The task: find the biaxial strain in the (11-20) plane at which Ce2CdHgO6 (R32) has a density of 7.504 g/cm³, give or take 0.010 g/cm³. Calculations with PBEsol, run in VASP, will answer it. In this tutorial, the only settings we can run are 0, +1.2, +2.4 and +3.6 %.

To begin, a run at 0 % yields 7.587 g/cm³. So far the value is too high. Since stretching a crystal usually lowers its density, the next setting should lie on the side this points to, so we try +2.4 %. It gives 7.436 g/cm³.

Next, we draw a straight line through the last two points. It meets the target near +1.3 %, so we run at +1.2 %, the closest setting, and get 7.509 g/cm³. We are now within the tolerance, which ends the search after three runs.

For reference, here are all the runs from this walkthrough, listed in the order they were carried out.

| strain (%) | density (g/cm³) |
|---|---|
| 0 | 7.587 |
| 2.4 | 7.436 |
| 1.2 | 7.509 |